Our task is to locate the biaxial strain in the (11-20) plane that brings the Debye temperature of BP (wurtzite) to 1057 K, within 1 K, by means of PBEsol calculations in Quantum ESPRESSO 7.5. The admissible settings for a run are 0, +0.8, +1.6 and +2.4 %. No other values can be treated.

The first run, at 0 %, gives 1066 K. The first run was made at the extreme setting, and the value obtained is too high. Only settings on one side remain, so +1.6 % is taken next. It gives 1049 K. From a linear estimate based on the last two runs, the target should be reached at about +0.85 %. The run at +0.8 %, the nearest possible setting, gives 1058 K. The result therefore meets the target within the tolerance. In total, three runs were needed.